At which share of Cd replaced by Be does the maximum gap near the Fermi level of CdSe (wurtzite) reach 1.580 eV, within 0.020 eV? GLLB-SC calculations in GPAW are used to find out. Before the property calculations, each structure was relaxed with HSE06. Runs are available only at 0, 5.56, 12.5 and 25 %.

The search starts at 25 %, where the value is 1.825 eV. The first result, obtained at the outermost setting, exceeds the target. All remaining settings therefore lie in one direction, and the next run, with 5.56 %, gives 1.590 eV. This meets the target of 1.580 eV within the allowed deviation. No further runs are needed.